### Determination of the share of Zr replaced by Ti yielding a specified mean nearest-neighbour distance for ZrO2 (P4_2/nmc)

For ZrO2 (P4_2/nmc), the share of Zr replaced by Ti that brings the mean nearest-neighbour distance to 2.024 Å within 0.020 Å was sought through calculations with PBE in VASP 6.6.1. Runs are restricted to the settings 0, 25, 50, 75 and 100 %.

Initially, a value of 1.991 Å was obtained at 25 %. As the value was too low and the direction of change was not yet known, a second run was made at 50 %. It gave 1.908 Å. Reversing the direction, a run was made at 0 %, which yielded 2.080 Å. Between 0 % and 25 %, two neighbouring settings, the target of 2.024 Å is passed, but neither result lies within the tolerance. The nearer one belongs to 25 % and amounts to 1.991 Å. On a straight line between the two, the target would be reached at about 16 %.